At what pressure would the minimum direct gap of TiSnPb2O6 (P4/mmm) reach 3.33 eV, within 0.01 eV? Calculations with GLLB-SC in GPAW were used to find out. Before these calculations, the crystal structures had been relaxed with PBEsol. Only a fixed set of settings was available for the simulations: 0, 5, 10 and 15 GPa.

The initial run was made at 0 GPa and gave 3.40 eV. Since the first run, at one end of the settings, had landed too high, the remaining candidates all lay on one side of it. The calculation at 5 GPa followed and returned 3.37 eV. Drawing a straight line through the two latest results suggested about 11.7 GPa. The nearest setting, 10 GPa, gave 3.33 eV. This result fell within the tolerance, so no further runs were needed. In all, the search took three runs.